### Setting the mean nearest-neighbour distance of AlSb (zinc blende) by strain along [110] under uniaxial stress

I ran BLYP in VASP to find the strain along [110] under uniaxial stress at which AlSb (zinc blende) reaches a mean nearest-neighbour distance of 2.7453 Å. The tolerance was 0.0006 Å. At the moment the only settings I can compute are -1.5, -0.75, 0, +0.75 and +1.5 %.

Starting at +1.5 %, I got 2.7481 Å. Right now the value is too high. Since stretching a crystal usually moves its atoms apart, I moved to 0 %. The value there is 2.7419 Å. A linear estimate through the last two runs points to about +0.82 %. +0.75 % is the nearest setting available, and it gives 2.7449 Å. That is close enough to the target of 2.7453 Å, and I stopped there.